### Locating the biaxial strain in the (0001) plane at which BN (P-6m2) reaches a target band gap

For BN (P-6m2), we search for the biaxial strain in the (0001) plane that brings the band gap to 5.535 eV within 0.010 eV. Each run is an HSE06 calculation in PySCF. All structures used here were first relaxed with r2SCAN+rVV10. Only the settings 0, +1, +2 and +3 % can be computed, and the search is restricted to these values.

At 0 %, the first calculation gives 5.690 eV.
Because the first run already sat at the end of the range and came out too high, every remaining setting lies on one side of it. We therefore continued with +2 % and obtained 5.568 eV.
A linear estimate from the last two runs puts the target near +2.5 %. We run at +3 %, the closest setting available, and get 5.506 eV.
The search ends without a match. The target of 5.535 eV falls between the results for +2 % and +3 %, which are neighbours among the available settings, yet both miss it by more than the tolerance. Of the two, +3 % comes closest at 5.506 eV. Interpolating linearly, the target would be reached at about +2.5 %.

The following table gathers the runs described so far, in the sequence in which they were made.

```
strain (%)  band gap (eV)
0                   5.690
2                   5.568
3                   5.506
```